Finding the biaxial strain in the (001) plane that sets the in-plane stress of Zr2NiPt (Amm2)

Goal: find the biaxial strain in the (001) plane that gives Zr2NiPt (Amm2) an in-plane stress of -3.3 GPa, to within 0.4 GPa. Each run is a PBEsol calculation in VASP 6.6.1. The available settings are -1.5, -0.75, +0.75 and +1.5 %. No other settings can be run.

Starting at +1.5 % yields 3.3 GPa. The current value is too high, and more stretching needs more tensile stress. We therefore try -0.75 % and get -2.0 GPa. A straight line through the last two runs reaches the target near -1.30 %. The closest available setting is -1.5 %, which gives -4.1 GPa. No setting meets the target. -1.5 % and -0.75 % are neighbours, and the target of -3.3 GPa lies between their results. Neither is within the tolerance. The closest is -1.5 %, with -4.1 GPa. A straight line between the two reaches -3.3 GPa at about -1.21 %.